This part of the report searches for the thickness of a film with (100) faces that gives Ta3Ga2 (P4/mbm) a mean nearest-neighbour distance of 2.5832 Å, within 0.0040 Å, based on calculations with PBEsol in VASP. Only the settings 3.4, 6.8, 10.2 and 13.7 Å were available for the runs.

I started with a run at 13.7 Å, which gives 2.5727 Å. A value below the target was obtained in the first run, which used a setting at one end of the range. The search is therefore continued on the one remaining side, with 6.8 Å. The result is 2.5946 Å.

Since the results at 6.8 Å and 13.7 Å lie on either side of the target, the next step is 10.2 Å, which lies between them and gives 2.5835 Å. This is close enough to the target of 2.5832 Å, so the search ended after three runs.